Goal: a lattice parameter c of 4.60 Å, within 0.02 Å. Candidates: 8 crystals of space group Pbam that contain bismuth. Method: PBE in VASP, one candidate per run. The candidates and their known mean atomic mass are listed here.

```
candidate     mean atomic mass (u)
Ca5V2Bi6                       120
La2CoNiBi                      121
Ho3Ni4Bi8                      160
Sm5Fe2Bi6                      163
Ca5Mn2Bi6                      120
Ca3Ni4Bi8                      135
Ca3Ni2Pd2Bi8                   141
Ba3Mn4Bi6Sb2                   142
```

For crystals of space group Pbam that contain bismuth, those with a higher mean atomic mass mostly have a smaller lattice parameter c. This guides the choice.

First candidate: Ca3Ni2Pd2Bi8. Result: 4.24 Å. This is too low, so we need a lower mean atomic mass. Ca5V2Bi6 has 120 u. Its result is 4.61 Å. So this is the crystal we wanted. It meets 4.60 Å.